# Control of volume per atom in K2Cd2O3 (P2_1/c) by share of Cd replaced by Zn

The task is to determine the share of Cd replaced by Zn at which the volume per atom of K2Cd2O3 (P2_1/c) reaches 15.065 Å³, within 0.200 Å³. This is addressed by calculations with PBE+D3(BJ) in CP2K. Only the following settings can be evaluated: 0, 25, 50, 75 and 100 %.

A first calculation at 50 % yields 16.785 Å³.

With the value too high and only one run available, the correct direction is unknown. A run at 100 % gives 15.159 Å³. The result agrees with the target of 15.065 Å³ within the tolerance, so no further runs are needed.